The question for this entry: at which pressure does the lattice parameter c of HfSiO4 (P-42_1m) reach 5.9584 Å, within 0.0020 Å? We answer it with r2SCAN calculations in GPAW. Only 0, 2.5, 5 and 10 GPa are available as settings for a run.

The first run, at 0 GPa, gives 5.9811 Å. The value so far is too high. Since pressure usually shortens the lattice parameters, the next setting to try is 2.5 GPa, which gives 5.9699 Å. Fitting a straight line to the last two runs gives an estimate of about 5.1 GPa. We take 5 GPa, as close as we can get, and obtain 5.9589 Å. This is within the tolerance, and the search is complete after three runs.